Calculations with r2SCAN in VASP, done one candidate at a time, were used to find which of 13 crystals of space group C2/m has a formation energy of −0.59 eV/atom, within 0.07 eV/atom.

Each candidate already has a calculated mean nearest-neighbour distance from earlier work. These are the values:

```
candidate   mean nearest-neighbour distance (Å)
Pb4Te3Se                                 3.1766
PdPt3Si8                                 2.3931
SnPb5Te6                                 3.2298
YCN                                      1.6999
Sn2Pb3Se5                                3.0246
Hf3Ti2MoN6                               2.1612
Hf3N4                                    2.1427
W3Mo4                                    2.7347
LaCN                                     1.7520
ScInCu2O4                                1.9117
Sn4Te3Se                                 3.0942
ScCN                                     1.6335
YSc2In2N5                                2.2761
```

Among crystals of space group C2/m, a larger mean nearest-neighbour distance has mostly gone with a higher formation energy in earlier results, so the search uses that. I started with LaCN. Result: −0.70 eV/atom. Too low, so next a crystal with a larger mean nearest-neighbour distance: ScInCu2O4 (1.9117 Å), which gives −1.97 eV/atom. Contrary to the rule of thumb, ScInCu2O4 lands further from the target, so more than mean nearest-neighbour distance matters. Since the value is too low, a larger mean nearest-neighbour distance is needed. Pb4Te3Se, with 3.1766 Å, gives −0.55 eV/atom. This crystal meets the target within the tolerance. Total: three runs.